Using rigid-ion Morse in LAMMPS, we look for the pressure at which the density of Sr2TiSnO6 (P4/mmm) equals 5.99 g/cm³ to within 0.01 g/cm³. We can run the calculation at 0, 3, 6 and 9 GPa, and at no other setting.

The search begins at 6 GPa, with a result of 5.90 g/cm³.

The result so far is too low, and pressure raises the density. On that basis the search continues with 9 GPa, which returns 5.99 g/cm³. This is within the tolerance, so the search ends here.